### Adjusting the biaxial strain in the (010) plane to obtain a chosen band gap for ScAlIn2O6 (Cm)

The aim is to find the biaxial strain in the (010) plane at which the band gap of ScAlIn2O6 (Cm) reaches 2.521 eV, within 0.020 eV. Calculations with LDA in the unnamed code are used to answer this. Runs can be performed at -2, -1, 0, +1 and +2 %, and at no settings in between.

At +1 %, the first calculation gives a value of 2.402 eV. The result falls short of the target, and one run is not enough to tell which way to go. At 0 %, the second run yields 2.522 eV. Since this falls within the tolerance, the search is finished.